The goal is a minimum direct gap of 1.452 eV for Ba3B2As4 (P2_12_12_1), within 0.006 eV, by adjusting the biaxial strain in the (010) plane. The runs below were done with PBEsol in the unnamed plane-wave code. The set of settings is fixed at -2, -1, 0, +1 and +2 %, and runs outside that set are not possible.

I started at 0 %, which gives 1.396 eV. Too low so far. To see which way the value moves, a second run at -2 % is needed, and it gives 1.279 eV.

Drawing a straight line through the last two points puts the target near +1.0 %. I used +1 %, the closest available setting, and got 1.432 eV. The result moved toward the target but did not reach it. A run further along, at +2 %, gives 1.463 eV. The search ends without a match. Settings +1 % and +2 % are neighbours, and their results bracket 1.452 eV, yet both fall outside the tolerance. Of the two, +2 % comes closest at 1.463 eV. Interpolating linearly between them puts the target at roughly +1.6 %.